Target: a mean nearest-neighbour distance of 2.702 Å for NbW2Mo3 (C2/m), to within 0.003 Å. Variable: thickness of a film with (100) faces. Calculations: MACE-MPA-0, MACE. Calculations are available only at 4.7, 9.5, 14.2 and 19 Å.

The search begins at 9.5 Å with a result of 2.680 Å. Too low, and with a single point the direction is undetermined. A second run at 4.7 Å yields 2.645 Å. The last step moved the value away from the target. The next run is therefore on the other side, at 14.2 Å, and gives 2.703 Å. This is within the tolerance of the target, and the search ends.